**MoP (WC type): solving for the thickness of a film with (11-20) faces at a wanted mean nearest-neighbour distance**

Calculations with PBE in GPAW were used to find the thickness of a film with (11-20) faces at which the mean nearest-neighbour distance of MoP (WC type) is 2.4142 Å, within 0.0008 Å. There are no runs outside 6.5, 8.1, 9.7 and 11.3 Å, so intermediate settings cannot be checked.

The initial calculation at 9.7 Å gives 2.4280 Å. Too high. With a single point the direction is unknown, so a second run at 11.3 Å: 2.4301 Å. Wrong direction. Going to the other side, at 6.5 Å, gives 2.4137 Å. The target was 2.4142 Å, and this result is within the tolerance, which ends the search.

The full list of runs, in order of execution:

| thickness (Å) | mean nearest-neighbour distance (Å) |
|---|---|
| 9.7 | 2.4280 |
| 11.3 | 2.4301 |
| 6.5 | 2.4137 |